Which of 12 crystals that contain palladium has a Young's modulus of 76 GPa, within 6 GPa? To answer this, we run MACE-MPA-0 calculations in MACE, one candidate at a time. Each candidate's volume per atom is known from earlier calculations. The values are as follows.

```
candidate    structure  volume per atom (Å³)
NiPd2MoGe2       P-4m2                 15.04
FeNi2Pd2Pt          C2                 13.71
PdRuGe2           P2_1                 14.90
PdIr3Si8          Cmmm                 15.81
Fe2Pd           I4/mmm                 13.44
Mn2Co3Pd3        P-4m2                 13.48
Pd5Pt3Si4         P3m1                 15.38
CuPdSn2           P3m1                 20.09
NiPd5SiGe2          Pm                 14.85
Fe2Co3Ni2Pd       Pmm2                 11.93
Co3PdSi3Ge          R3                 11.93
Ti2AgPd           Pmm2                 16.31
```

Earlier results show a trend for crystals that contain palladium. When their volume per atom is larger, their Young's modulus is mostly lower, so I let this guide the choice. We begin the search with Fe2Co3Ni2Pd. Its Young's modulus comes out as 222 GPa. This is above the target, so we pick a crystal with a larger volume per atom next: Ti2AgPd, with a volume per atom of 16.31 Å³. It gives 68 GPa. From a linear estimate based on the last two results, we expect the target near a volume per atom of 16.08 Å³. The nearest remaining candidate is PdIr3Si8, at 15.81 Å³, which yields 77 GPa. The result falls within the tolerance, so this is the crystal the search is after.